In this example we wanted to know at which biaxial strain in the (0001) plane the density of Si3SnC4 (P3m1) reached 4.519 g/cm³, within 0.020 g/cm³. We answered this with LAK calculations in VASP. We restricted ourselves to -3, -1.5, 0, +1.5 and +3 %, because no calculations could be carried out at any other setting.

We began with a run at −3 %, which gave 4.635 g/cm³. We were too high at this stage. Since stretching a crystal usually lowers its density, we moved to 0 %, on the side that should correct this. That run gave 4.388 g/cm³. We drew a straight line through the last two results. It crossed the target at about −1.6 %, so we ran the nearest available setting, −1.5 %, and got 4.509 g/cm³. That was close enough, and the search ended here.